I sought the biaxial strain in the (0001) plane at which the volume per atom of RuMo (WC type) comes to 14.05 Å³ with a tolerance of 0.03 Å³, running PBEsol calculations in the unnamed code at several settings. The available data are limited to the settings -1.2, 0, +1.2 and +2.4 %.

The first run, at 0 %, gives 14.30 Å³.

It is known that stretching a crystal usually gives it more volume. With the current value too high, this points me towards -1.2 %, where the result is 14.06 Å³.

This meets the target of 14.05 Å³ within the tolerance, which concludes the search.